**Screening crystals that contain antimony by isotopically pure lattice thermal conductivity at 300 K**

This search runs through 11 crystals that contain antimony, one calculation at a time, until one has an isotopically pure lattice thermal conductivity at 300 K of 368.34 W/(m K), within 20.00 W/(m K). All calculations use PBEsol in Quantum ESPRESSO.

The table below gives the transverse speed of sound for each candidate, taken from earlier calculations.

```
candidate              transverse speed of sound (km/s)
ScNiSb (half-Heusler)                             3.275
Sr3SbN (Pm-3m)                                    2.899
BSb (zinc blende)                                 3.744
LiZnSb (half-Heusler)                             2.397
B2SbAs (R3m)                                      4.192
Ca3SbN (Pm-3m)                                    3.731
B2SbAs (P-4m2)                                    4.214
AlSb (zinc blende)                                2.616
ScPtSb (half-Heusler)                             2.483
Al2SbAs (P3m1)                                    2.835
Al2SbP (P-4m2)                                    3.202
```

Among crystals that contain antimony, a higher transverse speed of sound has mostly gone together with a higher isotopically pure lattice thermal conductivity at 300 K in earlier results, and the search makes use of this.

We start with Ca3SbN. Its isotopically pure lattice thermal conductivity at 300 K is 6.49 W/(m K).

To bring the value up toward the target, we take B2SbAs (P-4m2), with a higher transverse speed of sound of 4.214 km/s. Its result is 381.15 W/(m K).

That result lies within the tolerance, which makes this crystal the one being sought. The search ends after two runs.